Which of the crystals that contain molybdenum meets a set formation energy

Target: a formation energy of −0.33 eV/atom, within 0.03 eV/atom, from a pool of 10 crystals that contain molybdenum. Each run covers one candidate, using PET-OMat-S in UPET 0.3.1. For each candidate, the volume per atom from earlier calculations is as follows.

| candidate | structure | volume per atom (Å³) |
|---|---|---|
| NbWMoC3 | Amm2 | 10.89 |
| MoGeSnC | Pmm2 | 19.37 |
| HfMo2CN2 | P3m1 | 10.83 |
| TiMoSi | I4_1md | 16.35 |
| W2MoSi6 | C222 | 13.58 |
| TiMoN | I4_1md | 12.37 |
| Nb2WMo3 | Cmm2 | 16.63 |
| MoB4 | Immm | 8.56 |
| Nb2CrMoN2 | P2_1/m | 12.03 |
| WMo3 | P-1 | 15.89 |

The choice is guided by earlier results for crystals that contain molybdenum: where the volume per atom is larger, the formation energy is mostly higher as well.

First up is HfMo2CN2: −0.56 eV/atom.

The value lies below the target. Next is TiMoN, whose volume per atom of 12.37 Å³ is larger, and it gives −0.86 eV/atom.

This run on TiMoN went the wrong way, showing that volume per atom is not the only factor. We continue the search. With the result too low, we turn to TiMoSi, which has a larger volume per atom (16.35 Å³). Result: 0.17 eV/atom.

A straight line through the last two results puts the target at a volume per atom of about 14.42 Å³. Of the candidates left, W2MoSi6 comes nearest with 13.58 Å³, and it gives −0.33 eV/atom.

Here the search ends, since this is the crystal that was looked for.